Goal: find the volume per atom at which GaN (CsCl type) has a pressure of −3.9 GPa (±0.6 GPa). All runs used PBE in the unnamed plane-wave code. Runs are only available at 9.793, 10.3, 10.323 and 10.614 Å³.

Starting at 10.323 Å³: −0.1 GPa.

A smaller volume means a higher pressure. With the current value too high, that points to 10.614 Å³, and the run there gives −3.7 GPa.

That meets the target of −3.9 GPa within the tolerance, so no further runs are needed.